The task for W4TeSe4S3 (Cm) is to find the share of W replaced by Nb that brings its lattice parameter c to 5.822 Å, within 0.010 Å, using rev-vdW-DF2 calculations in VASP. Available settings for the runs: 0, 25, 50, 75 and 100 %, and no others.

Starting point 100 % yields 5.942 Å. With the starting run at the edge of the range and its value too high, all remaining candidates lie on one side. Result for 75 %: 5.880 Å. From the last two runs, a linear estimate gives roughly 52 %. The closest setting that can be run is 50 %, and it yields 5.822 Å. That is within tolerance, so the search stops here.